Identifying, among single layers, a crystal with the required ionisation energy

Which of 15 single layers attains an ionisation energy of 5.96 eV, within a tolerance of 0.07 eV? Candidates are calculated in turn, at the PBE+D3(BJ) level in GPAW. All structures had been relaxed beforehand at the PBE level.

Previous calculations provide the band gap for all of the candidates. These values are given below.

```
candidate  band gap (eV)
Bi4TeS5              1.0
GaS                  2.3
Ga3TeSe2             1.7
Cd2PI                0.6
InTe                 1.2
Bi4Te3S3             0.5
Bi2Te2S              0.8
Bi2S3                1.1
BiSbTe3              0.8
AlInCdTe4            0.2
GaTe                 1.4
AlInCdSe4            0.4
Bi2Te3               0.9
Ga3SeS2              2.2
GeSnSe2S2            0.4
```

Earlier results for single layers show that those with a larger band gap mostly have a higher ionisation energy, and this guides the choice of candidate.

1. The calculation for Ga3TeSe2, the first candidate, yields 5.59 eV.
2. As the result falls short of the target, the next candidate should have a larger band gap. Ga3SeS2, with 2.2 eV, yields 5.94 eV.

This is the crystal that was looked for, and no further candidates need be examined.